### Finding the biaxial strain in the (0001) plane at which WMoSe2S2 (P-6m2) reaches a target volume per atom

This section determines which biaxial strain in the (0001) plane brings the volume per atom of WMoSe2S2 (P-6m2) to 18.7 Å³ within 0.1 Å³, using GFN1-xTB in tblite. Calculations are available only at -0.75, 0, +0.75 and +1.5 %.

A first calculation at 0 % yields 18.2 Å³. It is known that stretching a crystal usually gives it more volume. Given a result that is too low, the search continued with +0.75 %, which gave 18.4 Å³. A straight line through the last two runs reaches the target at about +1.88 %. The nearest available setting is +1.5 %, which gives 18.7 Å³. This lies within the tolerance, and the search ends after three runs.